The question is at which pressure the mean nearest-neighbour distance of Cd4SeS3 (Cm) reaches 2.488 Å, within 0.004 Å. This is answered by calculations with PET-OMAD-S in UPET. The available settings are limited to 0, 2, 4 and 6 GPa.

The initial run was done at 0 GPa and yields 2.537 Å. The value so far is too high. Since pressure usually brings the atoms closer together, the next run uses 4 GPa, which gives 2.486 Å. That lies within the tolerance, and no further runs were needed.